A target elastic constant C44 among crystals of space group R3m

Calculations with r2SCAN in the unnamed code are used to find which of 9 crystals of space group R3m has an elastic constant C44 of 58 GPa. Candidates are taken one by one, and a deviation of up to 4 GPa is accepted. Previous calculations provide the mean nearest-neighbour distance for all candidates:

```
candidate,mean nearest-neighbour distance (Å)
MgTe,2.799
V2MnCoBi2,2.488
WMoGe,2.668
ZnAlPSe,2.371
Pb4TeSe3,3.007
AlIn3Sb3P,2.600
HfVMoC2,2.127
HgZnTe2,2.700
TaNbMoC2,2.159
```

Earlier results for crystals of space group R3m show that those with a larger mean nearest-neighbour distance mostly have a lower elastic constant C44. This guides the choice of the next candidate. The search starts with MgTe, which gives 12 GPa. Since the value is too low, V2MnCoBi2 is chosen next for its smaller mean nearest-neighbour distance, 2.488 Å. It gives 58 GPa. This is the crystal the search was aiming for.